## Picking a crystal by its mean nearest-neighbour distance from crystals that contain lead

I look among 8 crystals that contain lead for one with a mean nearest-neighbour distance of 2.11 Å, within 0.03 Å. Each candidate is calculated separately with PBEsol in Quantum ESPRESSO.

The mean atomic mass is known for all candidates. The table below shows it.

| candidate | structure | mean atomic mass (u) |
|---|---|---|
| GeSnPb2 | P-4m2 | 151 |
| Mg2Pb | CdI2 type | 85 |
| TiTaPb2O6 | I4/m | 74 |
| ZrTi2Pb3O9 | Pm | 64 |
| LiPd2Pb | Heusler | 107 |
| ZnPbS2 | P4/mmm | 84 |
| ZnPb3Se4 | P3m1 | 125 |
| Cs2PbO3 | Cmcm | 87 |

Among crystals that contain lead, earlier results show that a higher mean atomic mass mostly comes with a larger mean nearest-neighbour distance. So I use the mean atomic mass to decide which candidate to try.

I begin the search with Cs2PbO3 and obtain 2.38 Å. This is too high, so I take a crystal with a lower mean atomic mass next: ZrTi2Pb3O9, whose mean atomic mass is 64 u. It gives 2.02 Å. By a straight line through the two latest results, the target should lie at a mean atomic mass near 70 u. The remaining crystal closest to this is TiTaPb2O6 (74 u). Its result is 2.13 Å. So this crystal is the one I wanted, and I stop here.